**Screening films that contain fluorine for a given value of ionisation energy**

The ionisation energy of 13 films that contain fluorine is calculated one by one with PBEsol in VASP 6.6.1 until one comes within 0.1 eV of 6.0 eV. The table below collects the band gap of the candidates, as found in earlier calculations.

```
candidate       crystal structure                   film  band gap (eV)
CsF(110)                rock salt                 12.8 Å            4.4
NaF(110)                rock salt                  6.6 Å            4.9
KCaCO3F(11-20)                  –  8 Å, O at the surface            4.0
KF(001)                         –  8 Å, K at the surface            5.3
K2MnF4(001)                I4/mmm                 19.7 Å            1.0
BaCdAsF(100)               P4/nmm                  6.6 Å            0.6
CaCdF4(11-20)                R-3m                  3.8 Å            4.4
SrPbF4(11-20)                R-3m                  4.1 Å            5.2
AgHF2(11-20)                 R-3m                  5.5 Å            2.0
PbClF(100)                 P4/nmm                 10.2 Å            3.5
Sc3C2F(11-20)               P-3m1                  9.9 Å            0.4
Cs2NaFeF6(110)              Fm-3m                  6.1 Å            1.4
YTeF(11-20)                  R-3m                  6.1 Å            1.1
```

For films that contain fluorine, earlier results indicate that the band gap and the ionisation energy tend to rise together: a larger band gap mostly means a higher ionisation energy. The choice of candidates follows this.

Sc3C2F(11-20) is calculated first. Its ionisation energy is 3.3 eV. The result is too low. Turning to a larger band gap, the next candidate is PbClF(100) (3.5 eV), which gives 6.4 eV. This is above the target, and AgHF2(11-20) is chosen next for its smaller band gap of 2.0 eV. It yields 5.9 eV. This result, 5.9 eV for AgHF2(11-20), lies within the tolerance, and the search ends after three runs.